For ZnCdO2 (P3m1), which strain along [0001] under uniaxial stress gives a uniaxial stress of 0.8 GPa, within 0.2 GPa? I find out by running PBEsol calculations in VASP 6.6.1. You can choose among -1.5, -0.75, +0.75 and +1.5 %, since these are the settings at which runs can be done.

My first run, at -1.5 %, gives -1.6 GPa.

With the value too low, I look at what we know: more stretching needs more tensile stress. This points me to +0.75 %, and that run gives 0.9 GPa. At +0.75 % I get 0.9 GPa, which meets the target of 0.8 GPa. The search took two runs.